## How to screen crystals that contain hafnium for a target density

Here we look for a crystal with a density of 13.1 g/cm³, within 0.3 g/cm³, among 11 crystals that contain hafnium. One candidate at a time is calculated with PBE using the unnamed code.

The mean atomic mass of each candidate is already known, as listed in the table below.

| candidate | structure | mean atomic mass (u) |
|---|---|---|
| HfC | Pc | 95.3 |
| HfGe2 | fluorite | 107.9 |
| ZrHfS3 | P4mm | 73.2 |
| Hf2B | antifluorite | 122.6 |
| HfAl2N3 | P6_3/mmc | 45.7 |
| KCaHfSbO6 | Imm2 | 47.5 |
| HfTa | Cmcm | 179.7 |
| Hf7N | P-3m1 | 157.9 |
| HfO2 | rutile | 70.2 |
| KHfO2 | Cmcm | 62.4 |
| Hf2Ti2Ge3 | P-6m2 | 95.8 |

Earlier results for crystals that contain hafnium show that those with a higher mean atomic mass mostly have a higher density. We can use this to guide the choice. The first candidate is KHfO2, and its density comes out as 3.6 g/cm³. That falls short, so the next candidate is HfTa, with a higher mean atomic mass of 179.7 u. Its result is 14.2 g/cm³. Next, we draw a straight line through the last two results. It meets the target near a mean atomic mass of 167.5 u, so we take Hf7N, the closest remaining candidate at 157.9 u, and get 13.0 g/cm³. That value is close enough to the target of 13.1 g/cm³, and this crystal is the one the search was after. It took three runs.